A target minimum direct gap among crystals that contain aluminium

We're looking through 10 crystals that contain aluminium for a minimum direct gap of 0.7 eV, with a tolerance of 0.1 eV. The minimum direct gap of each candidate is calculated with SCAN in GPAW as we go. For the structures, we used ones already relaxed with PBE, a separate method from the one used here. The table gives the mean atomic mass for all the candidates, known beforehand.

| candidate | structure | mean atomic mass (u) |
|---|---|---|
| Ga3AlAs4 | Pm | 66.98 |
| AlGaInN3 | Cm | 42.26 |
| AlGaCu2O4 | P-3m1 | 35.97 |
| Al2GaP3 | P3m1 | 36.10 |
| YAl3O6 | R3 | 26.58 |
| AlGa2SbAs2 | Imm2 | 73.01 |
| AlIn3N4 | C2/m | 53.43 |
| ScAlN2 | R-3m | 24.99 |
| AlGaInP3 | P3m1 | 50.74 |
| Al3As2P | P3m1 | 43.63 |

Here is what guides the choice: among crystals that contain aluminium, a higher mean atomic mass mostly goes with a smaller minimum direct gap, going by earlier results.

The first candidate is AlGaInN3, and it gives 1.6 eV. That is too high, so a crystal with a higher mean atomic mass comes next: AlGaInP3, with a mean atomic mass of 50.74 u. It gives 1.4 eV. The result exceeds the target, and the search turns to a higher mean atomic mass. The choice is Ga3AlAs4, at 66.98 u, which yields 0.7 eV. So the search is over, since this crystal is the one being looked for.